This search asks which of 12 crystals with the half-Heusler structure reaches a longitudinal speed of sound of 4.556 km/s, within 0.100 km/s. The longitudinal speed of sound is computed for a single candidate at each step, with PBE in CP2K. From earlier calculations we already know the mean nearest-neighbour distance of each candidate:

<table>
<tr><th>candidate</th><th>mean nearest-neighbour distance (Å)</th></tr>
<tr><td>ScPtSb</td><td>2.77</td></tr>
<tr><td>LuPtBi</td><td>2.90</td></tr>
<tr><td>HfNiSi</td><td>2.50</td></tr>
<tr><td>TiNiSb</td><td>2.59</td></tr>
<tr><td>LiZnAs</td><td>2.59</td></tr>
<tr><td>AlGaAu</td><td>2.64</td></tr>
<tr><td>LuNiP</td><td>2.54</td></tr>
<tr><td>ZrCoP</td><td>2.47</td></tr>
<tr><td>TiNiSi</td><td>2.42</td></tr>
<tr><td>TiCoSb</td><td>2.56</td></tr>
<tr><td>AlGaCu</td><td>2.51</td></tr>
<tr><td>NbPtSi</td><td>2.61</td></tr>
</table>

Among crystals with the half-Heusler structure, a larger mean nearest-neighbour distance has mostly gone with a lower longitudinal speed of sound in earlier results, which helps us decide what to try. The first candidate is ZrCoP, with a longitudinal speed of sound of 6.535 km/s. Too high. We move to ScPtSb, whose mean nearest-neighbour distance is larger at 2.77 Å, and get 4.488 km/s. With this result within the tolerance, we have found our crystal after two runs in total.